## Search among films that contain oxygen for a target minimum direct gap

Among 11 films that contain oxygen, we looked for a minimum direct gap of 4.080 eV to within 0.100 eV, calculating one candidate at a time with r2SCAN in the unnamed plane-wave code. From earlier calculations we had the following values of mean nearest-neighbour distance for the candidates.

```json
[
  {"candidate": "Sr3SiO(100)", "crystal structure": "Pnma", "film": "14.1 Å", "mean nearest-neighbour distance (Å)": 2.644},
  {"candidate": "NbVO5(010)", "crystal structure": "Cm", "film": "9.2 Å", "mean nearest-neighbour distance (Å)": 1.735},
  {"candidate": "RuWO4(001)", "crystal structure": "P-42_1m", "film": "5.7 Å", "mean nearest-neighbour distance (Å)": 1.829},
  {"candidate": "CaSnO3(11-20)", "crystal structure": "R-3", "film": "5.5 Å", "mean nearest-neighbour distance (Å)": 2.054},
  {"candidate": "La3LuO6(010)", "crystal structure": "Cm", "film": "3.8 Å", "mean nearest-neighbour distance (Å)": 2.205},
  {"candidate": "Ca2PtO4(100)", "crystal structure": "Pbam", "film": "5.7 Å", "mean nearest-neighbour distance (Å)": 2.069},
  {"candidate": "Si2N2O(110)", "crystal structure": "Cmc2_1", "film": "4.7 Å", "mean nearest-neighbour distance (Å)": 1.627},
  {"candidate": "TaInO4(010)", "crystal structure": "P2/c", "film": "11.6 Å", "mean nearest-neighbour distance (Å)": 1.948},
  {"candidate": "Ca4P2O(100)", "crystal structure": "I4/mmm", "film": "11.3 Å", "mean nearest-neighbour distance (Å)": 2.509},
  {"candidate": "Cs2CuAuO2(010)", "crystal structure": "C2/m", "film": "5.8 Å", "mean nearest-neighbour distance (Å)": 2.190},
  {"candidate": "LaYO3(10-10)", "crystal structure": "R32", "film": "3.5 Å", "mean nearest-neighbour distance (Å)": 2.173}
]
```

For films that contain oxygen, earlier results indicated that the minimum direct gap is mostly smaller where the mean nearest-neighbour distance is larger. The choice was guided by this.

The search began with CaSnO3(11-20). Its minimum direct gap was 2.901 eV. Too low. The next candidate, NbVO5(010), had a smaller mean nearest-neighbour distance of 1.735 Å and came out at 2.187 eV. The result for NbVO5(010) moved away from the target, against the rule of thumb, so the mean nearest-neighbour distance was not all that counted. The search went on. Since the result was too low, we chose Si2N2O(110), with a smaller mean nearest-neighbour distance (1.627 Å). Its result was 4.138 eV. This was the crystal we were looking for, so the search ended after three runs.